Which of 11 crystals of two elements has a minimum direct gap of 7.5 eV, within 0.4 eV? To answer this, we run GLLB-SC calculations in GPAW, one candidate at a time. The calculations use crystal structures that we relax beforehand with HSE06.

The table below lists the known mean atomic mass of each candidate.

```
candidate,mean atomic mass (u)
CdP2 (Pna2_1),58
ZrO2 (P4_2/nmc),41
GaN (zinc blende),42
CaF2 (fluorite),26
GeS2 (I-42d),46
CaO (rock salt),28
Al2O3 (R-3c),20
GeTe (R3m),100
CaSe (CsCl type),60
ZnTe (P6_422),96
SiO2 (I-42d),20
```

To choose the next candidate, I rely on earlier results for crystals of two elements: those with a higher mean atomic mass mostly have a smaller minimum direct gap. The search opens with CdP2, which gives 2.7 eV. The value falls short of the target. We therefore try CaF2, which has a lower mean atomic mass of 26 u, and obtain 13.1 eV. Drawing a straight line through the last two points, we find the target at a mean atomic mass of roughly 43 u. We choose GaN, whose mean atomic mass of 42 u lies closest, and obtain 3.0 eV. From a linear estimate based on the last two results, we expect the target near a mean atomic mass of 35 u. The nearest remaining candidate is ZrO2, at 41 u, which yields 7.3 eV. This matches 7.5 eV within the tolerance, so the search ends here after four runs.